For W3MoSe3S5 (Pm), what pressure gives a change in volume per atom of -3.890 % within 0.300 %? Calculations with rev-vdW-DF2, done in VASP, will tell us. The available settings are 2, 4, 6 and 8 GPa. Any answer therefore has to be one of these values.

At 4 GPa, the starting point, the calculation yields -6.515 %. The value is below the target. With only one point we cannot yet say in which direction to move, so we try 2 GPa next and get -3.837 %. The value is within the tolerance, which completes the search after two runs. If we interpolate between the runs, the setting for exactly -3.890 % comes out at about 2.04 GPa.